How the thickness of a film with (100) faces sets the ionisation energy of AgInTe2 (P-42_1m)

Our aim is an ionisation energy of 5.014 eV for AgInTe2 (P-42_1m), within 0.005 eV, by choosing the thickness of a film with (100) faces. We find the right setting through PBE calculations done with GPAW 26.7.0. Only the following settings can be computed: 3.7, 7.3, 11 and 14.7 Å.

We begin at 11 Å, which gives 5.098 eV. The value is above the target. With only one run we cannot yet tell the direction, so we try 14.7 Å next, which gives 5.112 eV.

The last step went the wrong way, so we try 7.3 Å, on the other side. This gives 5.080 eV. That step helped, though not enough, so we continue to 3.7 Å. The result there is 5.011 eV. This is within the tolerance, so the search ends here.